### Finding the biaxial strain in the (0001) plane that gives HfS2 (CdI2 type) a chosen minimum direct gap

At which biaxial strain in the (0001) plane does the minimum direct gap of HfS2 (CdI2 type) come to 1.75 eV, within 0.02 eV? This is answered with revPBE in GPAW 26.7.0. The crystal structures had been relaxed with PBE+D3(BJ) before these calculations. Values can be obtained at -3.6, -2.4, -1.2 and 0 %, but not in between.

The search starts at -2.4 %. This gives 1.66 eV. This lies below the target. To find the direction, a second run is made at -3.6 %. The result is 1.45 eV. This step went in the wrong direction. A run on the other side, at 0 %, gives 1.80 eV. The results at -2.4 % and 0 % enclose the target. The next run is at -1.2 %, which lies between them. It gives 1.75 eV. With 1.75 eV at -1.2 %, the target of 1.75 eV is reached.